The aim of this experiment is to find the strain along [001] under uniaxial stress at which Cu2OF2 (I4_1/amd) has a uniaxial stress of −0.522 GPa, with a tolerance of 0.090 GPa. The runs use CHGNet 0.3.0 in the chgnet package. The possible settings for a run are limited to -2.4, -1.2, +1.2 and +2.4 %, so the answer has to be found among these values.

At +2.4 %, the starting point, the calculation gives 0.833 GPa. The value so far is too high. Since more stretching needs more tensile stress, the next run moves to −1.2 %, which gives −0.513 GPa. This value satisfies the tolerance, so the protocol stops at this point.